The question here is at which strain along [1-100] under uniaxial stress the transverse strain of CdSnS2 (R3m) comes to 0.3 %, to within 0.1 %. Calculations with r2SCAN+rVV10 in VASP are used to find it. Keep in mind that runs are possible at -1.5, -0.75, +0.75 and +1.5 % and at no other settings.

At -1.5 %, the first calculation yields 0.6 %.

We know that a crystal that is stretched in one direction usually shrinks across it. With the current value too high, this points to +0.75 % as the next setting, and the run there gives -0.3 %.

A straight line through the last two runs reaches the target at about -0.75 %. The nearest setting available is -0.75 %, which gives 0.3 %.

This is within the tolerance, so the search ends here.